**Finding the biaxial strain in the (100) plane that gives YScGa4N6 (Cm) a target volume per atom**

The aim of this search is to find the biaxial strain in the (100) plane at which the volume per atom of YScGa4N6 (Cm) reaches 12.59 Å³, within 0.02 Å³. Each run is an r2SCAN calculation in VASP 6.6.1. No run can be made at settings other than -1.6, -0.8, 0, +0.8 and +1.6 %.

Starting at 0 %, the calculation returns 12.81 Å³. The next setting follows from the fact that stretching a crystal usually gives it more volume. Since the value so far is too high, the run is made at −1.6 %, and the result is 12.60 Å³. This value matches 12.59 Å³ within the tolerance, which ends the search.